Finding the biaxial strain in the (001) plane that gives CaF2 (fluorite) a target density

The aim is to find the biaxial strain in the (001) plane that brings the density of CaF2 (fluorite) to 3.109 g/cm³, with a tolerance of 0.010 g/cm³. Runs were done with PBEsol in VASP 6.6.1. Apart from 0, +1.5, +3 and +4.5 %, no settings are accessible to the runs.

The initial run was done at 0 % and yields 3.245 g/cm³. The value so far is too high. Since stretching a crystal usually lowers its density, the next run uses +1.5 %, which gives 3.176 g/cm³.

A linear estimate from the last two runs puts the target at about +3.0 %. The closest setting available, +3 %, was used and gives 3.108 g/cm³. The result is close enough to the target of 3.109 g/cm³, and three runs were needed in total.